## On the pressure required for a given mean nearest-neighbour distance of In3Pd3Sn2 (R3m)

The aim is to find the pressure at which the mean nearest-neighbour distance of In3Pd3Sn2 (R3m) equals 2.7934 Å, within a tolerance of 0.0030 Å. The calculations use PBE in VASP. The set of settings at which calculations were possible is limited to 0, 2, 4 and 6 GPa.

The starting point is 0 GPa, for which the calculation returns 2.8190 Å.

The value obtained so far is too high. Since pressure usually brings the atoms closer together, the next run uses 2 GPa, which gives 2.7950 Å.

This value meets the target of 2.7934 Å within the tolerance, so no further runs are required.